Which of 10 crystals of space group P4/mmm has a formation energy of −2.5166 eV/atom, within 0.1000 eV/atom? We calculate the formation energy for one candidate at a time, with PBE in VASP.

Earlier calculations give the mean nearest-neighbour distance of each candidate. The table below lists them.

```
candidate  mean nearest-neighbour distance (Å)
TaFeSn2O6                                 2.12
CaRhSO2                                   2.22
FeNi9Pt2                                  2.53
La2Al8Ni                                  2.83
NaHg4As3                                  2.82
SrHfAl2O6                                 1.99
ZrVN2                                     2.21
Ba2GaAuO4                                 2.32
Ba2NbFeO6                                 2.16
LuYAl2O6                                  2.00
```

The mean nearest-neighbour distance helps us here. In earlier results for crystals of space group P4/mmm, crystals with a larger mean nearest-neighbour distance mostly also had a higher formation energy. First we calculate ZrVN2. Its formation energy is −1.2595 eV/atom. Too high. We need a smaller mean nearest-neighbour distance, so we take SrHfAl2O6 (1.99 Å). It gives −2.9151 eV/atom. A linear estimate through the two most recent results gives a mean nearest-neighbour distance of about 2.04 Å. Of the candidates still available, LuYAl2O6 lies nearest at 2.00 Å, and its result is −3.1717 eV/atom. This goes against our guide. The result for LuYAl2O6 is further from the target. Clearly the mean nearest-neighbour distance does not decide everything. The search goes on. Since the value is too low, we turn to Ba2NbFeO6, with a larger mean nearest-neighbour distance of 2.16 Å. The result is −2.4979 eV/atom. The result is close enough to −2.5166 eV/atom, and the search stops here.